We search 11 carbon interstitials for one with a defect formation energy of 3.94 eV, within 0.09 eV. Each candidate is calculated in turn with PBE in VASP. Earlier calculations give the maximum shift of a host atom for every candidate, as listed here.

| candidate | crystal structure | defect | max. shift of a host atom (Å) |
|---|---|---|---|
| TaMo3N4 | P-3m1 | C interstitial, cell of 33 atoms | 0.795 |
| Ir | fcc | C interstitial, cell of 28 atoms | 0.111 |
| AgPb | CsCl type | C interstitial, cell of 33 atoms | 0.383 |
| HfMoN2 | P-6m2 | C interstitial, cell of 37 atoms | 0.776 |
| TiSiC2 | P3m1 | C interstitial, cell of 37 atoms | 0.498 |
| NbC | zinc blende | C interstitial, cell of 33 atoms | 0.301 |
| LiC | Immm | C interstitial, cell of 33 atoms | 0.999 |
| TaSi3C4 | P3m1 | C interstitial, cell of 33 atoms | 0.361 |
| Ru3WO8 | P2/m | C interstitial, cell of 25 atoms | 1.092 |
| TiAl2 | I4_1/amd | C interstitial, cell of 25 atoms | 0.102 |
| ZnCdC2O6 | R-3 | C interstitial, cell of 41 atoms | 0.903 |

Among carbon interstitials, a larger maximum shift of a host atom has in earlier results mostly gone with a higher defect formation energy, and we use this to pick the next candidate.

The first candidate is the C interstitial in ZnCdC2O6, and its defect formation energy comes out as 4.07 eV.

Since the value is too high, we move to the C interstitial in TaMo3N4, which has a smaller maximum shift of a host atom (0.795 Å). The result is 3.89 eV.

This crystal meets the target of 3.94 eV, so the search stops after two runs.